Among 14 crystals of space group P3m1 that contain nitrogen, a crystal is sought whose minimum direct gap lies within 0.1 eV of 0.4 eV. The minimum direct gap is obtained candidate by candidate from PBE calculations in PySCF. The structures used here were relaxed beforehand with PBEsol. Each candidate's mean atomic mass, known beforehand, is given in the following table.

```
candidate   mean atomic mass (u)
GaInN2                      53.1
Al2GaN3                     27.6
AlBN2                       16.5
ScAl2GaN4                   28.1
YScAlN3                     33.8
AlGa5N6                     38.3
YGa3N4                      44.3
In3BN4                      51.4
InBN2                       38.4
YGa2InN4                    49.9
AlGa3In2N6                  45.8
YScInN3                     48.5
Ga2InBN4                    40.1
YGaInN3                     52.6
```

The choice among the candidates draws on earlier results for crystals of space group P3m1 that contain nitrogen, in which those with a higher mean atomic mass mostly have a smaller minimum direct gap.

The first candidate is ScAl2GaN4, whose minimum direct gap comes out as 3.1 eV. Because the result is too high, a candidate with a higher mean atomic mass followed, namely YGa2InN4 with 49.9 u. The calculated value is 0.8 eV. As the value is too high, the search moved to a higher mean atomic mass, taking GaInN2 (53.1 u). The outcome was 0.4 eV. This crystal meets the requirement, and the search is accordingly closed.